The aim is to find, among 13 crystals of space group Cm, one with a minimum optical phonon frequency of 48.21 cm⁻¹ to within 4.00 cm⁻¹. Each candidate was calculated in turn with PET-OMAD-S in UPET. For each candidate, the bulk modulus from earlier calculations is as follows:

| candidate | bulk modulus (GPa) |
|---|---|
| Tl2CdSnSb4 | 38 |
| Zn3CdO4 | 129 |
| Sc5AlN6 | 166 |
| MgAl4GeN6 | 178 |
| SiGe9 | 67 |
| Al4Ga2Sb3As3 | 56 |
| TaNbSb2 | 140 |
| TaNbAs2 | 156 |
| Si3GeSnC3 | 140 |
| Y3Sc4N7 | 177 |
| Li3V3SeS5 | 72 |
| TaNbP2 | 189 |
| In3SbAsP | 52 |

Earlier results for crystals of space group Cm suggest that the minimum optical phonon frequency is mostly higher where the bulk modulus is higher, and the search uses this as a guide.

The search starts with SiGe9, giving 69.62 cm⁻¹.

Too high. A lower bulk modulus should help, so Tl2CdSnSb4 (38 GPa) comes next, giving 25.49 cm⁻¹.

From the last two runs, a linear estimate points to a bulk modulus of about 53 GPa. In3SbAsP, with 52 GPa, is closest among the rest and yields 45.48 cm⁻¹.

This crystal matches the target of 48.21 cm⁻¹, and the search stops.